Films that contain lithium: finding a match for a target surface energy

Here we have 9 films that contain lithium, and we want the one whose surface energy is 1.337 J/m², within 0.040 J/m². We'll compute surface energy candidate by candidate with SevenNet-0+D3(BJ) in SevenNet. From earlier calculations we already know the mean nearest-neighbour distance for every candidate. The table lists them.

```
candidate      crystal structure    film  mean nearest-neighbour distance (Å)
LiNbO3(11-20)                R3c   7.8 Å                                1.897
LiInF4(010)                 Pbcn   5.9 Å                                1.938
LiGeBO4(100)                 I-4   9.0 Å                                1.578
CsLiTeO4(100)                I-4  12.1 Å                                2.006
Li4WO4(101)                 I4/m  11.6 Å                                1.911
LiTaO3(11-20)                R3c  10.3 Å                                1.905
LiCl(110)              rock salt  14.6 Å                                2.447
LiBiO3(11-20)               R-3c   8.1 Å                                1.966
LiAlO2(11-20)               R-3m   8.4 Å                                1.885
```

Earlier results for films that contain lithium show that those with a larger mean nearest-neighbour distance mostly have a lower surface energy. We can use that to guide the choice.

Our first calculation is for LiAlO2(11-20), and it gives 2.381 J/m². The value being too high, the search turns to CsLiTeO4(100), which has a larger mean nearest-neighbour distance (2.006 Å). Its calculated value is 0.371 J/m². The linear estimate from the last two results says mean nearest-neighbour distance should be about 1.948 Å. We take LiInF4(010), with 1.938 Å, the closest left, and get 0.522 J/m². Too low. Next is LiNbO3(11-20), whose mean nearest-neighbour distance is smaller at 1.897 Å, and it gives 1.313 J/m². This one meets the target of 1.337 J/m² within the tolerance, which makes it the crystal we were after.